Which biaxial strain in the (11-20) plane gives Al3SbAs2 (P3m1) a band gap of 1.52 eV, within 0.06 eV? This is found by calculation, with PBE0@PBE in GPAW 26.7.0. Crystal structures were relaxed with PBE before these calculations. The choice is restricted to -4.5, -3, -1.5 and 0 %.

The search begins at 0 %, which gives 1.94 eV.

-3 % comes next and gives 1.64 eV. The opening run, made at the end of the range, came out too high, which left only one direction to search.

A straight line through the last two runs reaches the target at about -4.2 %. The nearest available setting, -4.5 %, gives 1.33 eV.

The results for -4.5 % and -3 % lie on either side of 1.52 eV. These are adjacent settings, so there is nothing left to try, and neither is within the tolerance. Of the two, -3 % comes closer with 1.64 eV. Interpolating linearly gives about -3.6 % for the target.